Goal of this search: a lattice parameter b of 4.6045 Å for ZrHf7C8 (C2/m), with a tolerance of 0.0030 Å. The setting varied is pressure. Calculations use PBE in GPAW. For this search, the available settings are 0, 2.5, 5 and 10 GPa. Values in between cannot be calculated.

First try: 0 GPa. This gives 4.6639 Å. We know that pressure usually shortens the lattice parameters. The current value is too high. This points to 5 GPa as the next setting. The result is 4.6326 Å. The linear estimate from the last two runs is 9.5 GPa. Nearest to that is 10 GPa, which gives 4.6039 Å. Close enough. The target of 4.6045 Å is reached, and the search ends after three runs.

The table below lists every run described above, in the order in which it was made.

```
pressure (GPa)   b (Å)
0               4.6639
5               4.6326
10              4.6039
```